## Selecting from crystals that contain bismuth by maximum zone-centre phonon frequency without LO shift

Our target is a maximum zone-centre phonon frequency without LO shift of 211.1 cm⁻¹, with a tolerance of 20.0 cm⁻¹. The candidates are 13 crystals that contain bismuth. We compute their maximum zone-centre phonon frequencies without LO shift one by one with PBE in VASP. Each candidate's mean atomic mass is given below. These values are known before the search begins.

```json
[
  {"candidate": "YBi2ClO4", "structure": "P4/mmm", "mean atomic mass (u)": 75.8},
  {"candidate": "NbBiO4", "structure": "Cmmm", "mean atomic mass (u)": 61.0},
  {"candidate": "InBi", "structure": "P4/nmm", "mean atomic mass (u)": 161.9},
  {"candidate": "KNaNbBiO6", "structure": "Pmmm", "mean atomic mass (u)": 46.0},
  {"candidate": "GaPb2BiO6", "structure": "Fm-3m", "mean atomic mass (u)": 78.9},
  {"candidate": "AlGaBiSb", "structure": "P3m1", "mean atomic mass (u)": 106.9},
  {"candidate": "Zr2Rh2BiSb", "structure": "R3m", "mean atomic mass (u)": 119.8},
  {"candidate": "Cs2RbBiF6", "structure": "Fm-3m", "mean atomic mass (u)": 67.4},
  {"candidate": "BiAs", "structure": "R3m", "mean atomic mass (u)": 142.0},
  {"candidate": "BiSbO4", "structure": "Cmmm", "mean atomic mass (u)": 65.8},
  {"candidate": "NaHf2BiO6", "structure": "P4mm", "mean atomic mass (u)": 68.5},
  {"candidate": "InBi", "structure": "zinc blende", "mean atomic mass (u)": 161.9},
  {"candidate": "ZrCoBi", "structure": "half-Heusler", "mean atomic mass (u)": 119.7}
]
```

We can use a trend found in earlier results for crystals that contain bismuth. In these crystals, the maximum zone-centre phonon frequency without LO shift is mostly lower where the mean atomic mass is higher. That guides our choice.

We start with GaPb2BiO6. The calculation gives 652.8 cm⁻¹. The result exceeds the target. The next candidate should have a higher mean atomic mass. We take BiAs, whose mean atomic mass is 142.0 u, and obtain 152.0 cm⁻¹. We are below the target. We therefore move to a lower mean atomic mass. The candidate Zr2Rh2BiSb has 119.8 u and gives 209.3 cm⁻¹. This lies within the tolerance. The search therefore stops at this crystal.